Search for the biaxial strain in the (0001) plane that gives Y3C2Br (P-3m1) the wanted maximum zone-centre phonon frequency without LO shift

Calculations with LDA (GPAW) were used to establish which biaxial strain in the (0001) plane brings the maximum zone-centre phonon frequency without LO shift of Y3C2Br (P-3m1) to 558.3 cm⁻¹, with a tolerance of 1.0 cm⁻¹. Runs are restricted to -1.5, -0.75, 0, +0.75 and +1.5 %.

The search begins at +1.5 %, where the result is 531.6 cm⁻¹. The first run was made at one end of the available range, and its result was too low. Only settings on one side of it therefore remain, and the next run uses +0.75 %, which gives 539.4 cm⁻¹.

Joining the last two runs by a straight line gives an estimate of about -1.07 %, and the closest setting that can be used, -0.75 %, gives 553.5 cm⁻¹. From a straight line through the two most recent results, the target should be met at roughly -1.26 %. At -1.5 %, the nearest available setting, the result is 557.9 cm⁻¹. That is close enough to 558.3 cm⁻¹, and the search concludes after four runs.